Using the unnamed code with r2SCAN, we search for the biaxial strain in the (0001) plane giving CoPtO2 (R-3m) a Drude plasma energy of 4.68 eV, within 0.01 eV. Runs can only be done at 0, +1.5, +3 and +4.5 %.

A first run at 0 % returns 4.81 eV. Starting from an extreme setting left just one direction open once the first value proved too high. Next in line is +3 %, which yields 4.72 eV. Drawing a straight line through the last two points puts the target near +4.3 %. We run the closest available setting, +4.5 %, and get 4.65 eV. No setting reaches the target. +3 % and +4.5 % are neighbours, and 4.68 eV lies between their results, yet neither falls within the tolerance. The closest is +4.5 %, with 4.65 eV, and a straight line between the two results meets the target at about +3.9 %.